Matching a required band gap among crystals of three elements

A band gap of 8.826 eV, within 0.300 eV, is the target for a search among 14 crystals of three elements. The calculations use GLLB-SC in GPAW 26.7.0, one candidate after another. Before these calculations, the structures had been relaxed with PBEsol.

For each candidate, the mean atomic mass is already available:

```
candidate  structure  mean atomic mass (u)
SrCO3           R-3c                  29.5
Al3SbAs2        P3m1                  58.8
HgAs2O6        P-31m                  49.6
SnSiO4           I-4                  35.1
BaCO3           Pnma                  39.5
TiCdN2          R-3m                  47.1
AlGa2P3        I-4m2                  43.2
Zn3Te2Se        C222                  88.4
HfTiO4      I4_1/amd                  48.4
ZrHf3O8         Cmmm                  62.9
Mg3CdF8         C2/m                  28.1
Be5CdSe6        P3m1                  52.6
CsPbI3          Amm2                 144.2
Mg3CdF8         Amm2                  28.1
```

For crystals of three elements, earlier results link a higher mean atomic mass to a smaller band gap in most cases. The choice of the next candidate follows this trend. For the first candidate, Mg3CdF8 (C2/m), the band gap comes out as 9.343 eV. This is too high, so the next candidate has a higher mean atomic mass: SnSiO4, at 35.1 u. It gives 6.412 eV. A straight line through the two latest results gives about 29.3 u for the mean atomic mass. The nearest candidate left, SrCO3 at 29.5 u, gives 8.630 eV. The result lies within the tolerance, so this crystal is the one sought. The search took three runs.